The task was to determine at which pressure PtIr (C2/m) has a density of 21.58 g/cm³ to within 0.03 g/cm³. I answered it with PBE runs in VASP. My runs are restricted to a fixed set of settings, namely 0, 2, 4, 6 and 8 GPa.

The first run, at 0 GPa, gave 21.36 g/cm³.
The last value was too low. Because pressure raises the density, I chose 4 GPa for the next run, and it gave 21.64 g/cm³.
I chose 2 GPa, which lies between 0 GPa and 4 GPa, because the target falls between their results. It gave 21.50 g/cm³.
This search stops without a setting that meets the tolerance. The target of 21.58 g/cm³ falls between the results of the adjacent settings 2 GPa and 4 GPa, and neither is close enough. The best available is 4 GPa, which gave 21.64 g/cm³. A linear estimate between them places the target at about 3.1 GPa.